Which strain along [1-100] under uniaxial stress gives SrPtAs (P6_3/mmc) the wanted volume per atom?

The aim is a volume per atom of 23.57 Å³ for SrPtAs (P6_3/mmc), within 0.01 Å³, by changing the strain along [1-100] under uniaxial stress. Each setting was calculated with r2SCAN, using the unnamed plane-wave code. One thing to be aware of is that the setting cannot be varied freely. Runs are possible at -3.6, -2.4, -1.2 and 0 % and at no other values.

I started at -3.6 %, which gives 23.49 Å³.

The current result is too low, and stretching a crystal usually gives it more volume. Putting those two together, the next setting to try was -1.2 %. It gave 23.65 Å³.

From the last two runs, a linear estimate gives about -2.4 %. Taking the nearest available setting, -2.4 %, the result is 23.57 Å³.

This result is within the tolerance, which ends the search.